# Finding the pressure that gives CdSnSeS (P4/mmm) a prescribed lattice parameter a

The lattice parameter a of CdSnSeS (P4/mmm) is to be brought to 4.0965 Å, with a tolerance of 0.0040 Å, by varying the pressure. All values are obtained from PBE calculations in Quantum ESPRESSO 7.5. Only a limited set of settings is available for the calculations, namely 0, 1, 2, 3 and 4 GPa.

First, the calculation is carried out at 0 GPa. The result is 4.1204 Å. The next setting is fixed by the observation that pressure usually shortens the lattice parameters. As the present value is too high, the run is made at 2 GPa. It gives 4.0742 Å.

Drawing a straight line through the two most recent results places the target at about 1.0 GPa. The calculation is carried out at 1 GPa, the setting closest to this, giving 4.0963 Å. This value is accepted, as it lies within the tolerance of the target.

In the table that follows, the runs are reproduced in the sequence in which they were carried out.

```
pressure (GPa),a (Å)
0,4.1204
2,4.0742
1,4.0963
```